Searching chlorine-doped crystals for a chosen change in volume per atom

The question is which of 9 chlorine-doped crystals has a change in volume per atom of 4.376 %, within 0.100 %. We calculate the change in volume per atom one candidate at a time, with SevenNet-l3i5+D3(BJ) in SevenNet.

Before choosing, we list the distance to the site's neighbours of each candidate, which earlier calculations have already provided.

\begin{tabular}{lrrr}
\hline
candidate & crystal structure & defect & mean distance to neighbours (Å) \\
\hline
LuScSi2O7 & C2 & Cl-doped, cell of 33 atoms & 2.581 \\
Ca3PbO & Pm-3m & Cl-doped, cell of 35 atoms & 2.623 \\
Sb4S4I3Br & Pm & Cl-doped, cell of 24 atoms & 2.793 \\
ZrSnS4 & P-3m1 & Cl-doped, cell of 36 atoms & 2.761 \\
K6Si2O7 & P2\_1/c & Cl-doped, cell of 30 atoms & 2.253 \\
TiSnSe4 & P3m1 & Cl-doped, cell of 24 atoms & 2.640 \\
Zn2SeS & P-4m2 & Cl-doped, +3\% biaxial strain in the (001) plane, cell of 32 atoms & 2.587 \\
Ba2SrHf3O9 & Cmmm & Cl-doped, cell of 30 atoms & 2.521 \\
Y2SiGeO7 & Cm & Cl-doped, cell of 33 atoms & 2.133 \\
\hline
\end{tabular}

For chlorine-doped crystals, earlier results suggest that where the distance to the site's neighbours is larger, the change in volume per atom is mostly smaller. That points us toward the next candidate.

1. The first candidate is Cl-doped LuScSi2O7, and its change in volume per atom comes out as 2.880 %.
2. Too low. The next candidate, Cl-doped K6Si2O7, has a smaller distance to the site's neighbours of 2.253 Å and gives 4.438 %.

That matches the target of 4.376 %, so this crystal is the one sought.